Screening crystals that contain sulfur by their band gap

We want a crystal with a band gap of 2.04 eV, give or take 0.03 eV, from a set of 17 crystals that contain sulfur. Each candidate gets its own G0W0@PBE calculation in VASP 6.6.1. Before the calculations, each structure was relaxed with rev-vdW-DF2. The candidates and their known mean atomic mass are as follows.

```
candidate         mean atomic mass (u)
W3MoTe3S5 (Pm)                    99.2
SnPbTeS (Pmn2_1)                 121.4
Sn4TeSe2S (Pm)                    99.1
Ga2SeS (P-6m2)                    62.6
Ge3PbTe3S (Pm)                   105.0
Ga4TeSe2S (Cm)                    74.6
WMoTe3S (P3m1)                   115.8
PbSnS2 (Pmn2_1)                   97.5
Mo4Te2Se3S3 (Pm)                  81.0
Mo4Te5S3 (Pm)                     93.2
Pb4TeSeS2 (Pm)                   137.4
WMo3Te6S2 (Pm)                   108.5
GaGe2BiS5 (P3m1)                  64.9
WMoTe2S2 (P3m1)                   99.9
WMo3Te5S3 (Pm)                   100.5
Ge3SnTeSe2S (Pm)                  81.8
W2Te3S (P3m1)                    130.4
```

Earlier results for crystals that contain sulfur show that those with a higher mean atomic mass mostly have a smaller band gap. We use this to choose the next candidate.

Candidate one is Mo4Te5S3, which gives 0.87 eV. The last result sits below the target. Next comes Ga2SeS, with its lower mean atomic mass of 62.6 u, and it gives 2.05 eV. That fits the target of 2.04 eV. The crystal is found after two runs.